## Tuning the band gap of Al2Ga5InN8 (I-4m2) by biaxial strain in the (001) plane

Target: band gap of 2.95 eV for Al2Ga5InN8 (I-4m2), within 0.01 eV. Setting to vary: biaxial strain in the (001) plane. Calculations with GLLB-SC in GPAW. Structures were relaxed beforehand with a different method, PBEsol. We can compute at -0.5, 0, +0.5 and +1 % and at no other settings.

Run 1, at 0 %, gives 3.02 eV.

Value too high so far. Direction unknown, so tried +1 %. Got 2.88 eV.

A line through the last two points hits the target near +0.50 %. Closest option is +0.5 %. Got 2.95 eV.

The result is within the tolerance. The search is finished after three runs.